Problem: at which pressure does the mean nearest-neighbour distance of Si2Bi2O (I4/mmm) reach 2.1283 Å, within 0.0020 Å? We answer this with calculations using PET-MAD-S 1.6 in UPET 0.3.1. The calculations are limited to the settings 0, 1, 2 and 3 GPa.

The first run is at 3 GPa. It gives 2.0968 Å.

Physics helps here: pressure usually brings the atoms closer together. The current value is too low. So we move to 1 GPa. Its result is 2.1176 Å.

We draw a straight line through the last two results. It meets the target near 0.0 GPa. We run at 0 GPa, the closest setting, and get 2.1293 Å.

The tolerance is met. The search took three runs.